This search looks for the pressure that brings the elastic constant C11 of BaO (rock salt) to 182.4 GPa within 3.0 GPa. All runs use LDA in Quantum ESPRESSO. Only the settings 0, 1.5, 3 and 6 GPa were available for the runs.

With the setting at 0 GPa, the first result is 156.2 GPa.

With the first setting already at the limit of the range and its result too low, every remaining candidate lies on one side. Next in line is 3 GPa, with a result of 184.4 GPa. This is within the tolerance, and the search ends after two runs.